# Screening phosphorus-doped crystals that contain selenium for a given substitution energy

A substitution energy of 1.883 eV, within 0.060 eV, is sought among 15 phosphorus-doped crystals that contain selenium. Candidates are calculated one after another with PBE in the unnamed plane-wave code. For each candidate, the change in volume per atom was calculated earlier. These values appear below.

<table>
<tr><th>candidate</th><th>crystal structure</th><th>defect</th><th>change in volume (%)</th></tr>
<tr><td>Ba3SrH6Se12N2</td><td>P-6</td><td>P-doped, cell of 24 atoms</td><td>-0.14</td></tr>
<tr><td>Sn4TeSe2S5</td><td>Cm</td><td>P-doped, cell of 24 atoms</td><td>-2.00</td></tr>
<tr><td>Zn3Cd3Se2S4</td><td>P3m1</td><td>P-doped, cell of 36 atoms</td><td>0.03</td></tr>
<tr><td>Cd3Hg2Se2S3</td><td>R3m</td><td>P-doped, cell of 40 atoms</td><td>-0.05</td></tr>
<tr><td>ZnCdSeS</td><td>Pmm2</td><td>P-doped, cell of 32 atoms</td><td>0.00</td></tr>
<tr><td>PbSe</td><td>rock salt</td><td>P-doped, cell of 32 atoms</td><td>-1.28</td></tr>
<tr><td>Cd5Hg2Te6Se</td><td>Imm2</td><td>P-doped, cell of 28 atoms</td><td>-2.58</td></tr>
<tr><td>Zn6SeS5</td><td>Cm</td><td>P-doped, cell of 24 atoms</td><td>0.14</td></tr>
<tr><td>Mg3Cd3Se5S</td><td>P3m1</td><td>P-doped, cell of 48 atoms</td><td>-0.62</td></tr>
<tr><td>Zn2Cd2Te3Se</td><td>R3m</td><td>P-doped, cell of 32 atoms</td><td>-1.14</td></tr>
<tr><td>TeSe5</td><td>P1</td><td>P-doped, cell of 30 atoms</td><td>-3.09</td></tr>
<tr><td>HfSeS</td><td>R3m</td><td>P-doped, cell of 24 atoms</td><td>-1.21</td></tr>
<tr><td>ZnCd3SeS3</td><td>Pmm2</td><td>P-doped, cell of 32 atoms</td><td>0.04</td></tr>
<tr><td>Pb4SeS3</td><td>R-3m</td><td>P-doped, cell of 32 atoms</td><td>-0.80</td></tr>
<tr><td>Cd2SeS</td><td>Pm</td><td>P-doped, cell of 32 atoms</td><td>-0.85</td></tr>
</table>

The search was guided by earlier results for phosphorus-doped crystals that contain selenium. In these, the substitution energy is mostly higher where the change in volume per atom is larger.

1. P-doped Zn6SeS5 is calculated first. Its substitution energy comes out as 2.214 eV.
2. This is too high. A crystal with a smaller change in volume per atom is next. This is P-doped Mg3Cd3Se5S, with a change in volume per atom of -0.62 %. It gives 1.991 eV.
3. The last two results define a straight line. It reaches the target near a change in volume per atom of -0.99 %. P-doped Cd2SeS, with -0.85 %, is closest. It yields 2.093 eV.
4. P-doped Cd2SeS does not follow the rule of thumb. Its result lies further from the target. Other factors besides the change in volume per atom play a part. The search continues. With the value too high, P-doped PbSe is chosen next for its smaller change in volume per atom of -1.28 %. Its result is 1.878 eV.

This is the crystal that was looked for. No further crystals were checked.